Target: density of 5.52 g/cm³ for In2Ge2O7 (C2/m), within 0.01 g/cm³. Setting to vary: biaxial strain in the (001) plane. Calculations with PET-OMat-S in UPET. We can compute at -1.5, 0, +1.5 and +3 % and at no other settings.

First run at 0 %: 5.45 g/cm³. Value too low at this point. Stretching a crystal usually lowers its density, so we try -1.5 % next. The run gives 5.53 g/cm³. The result is within the tolerance. The search is finished after two runs.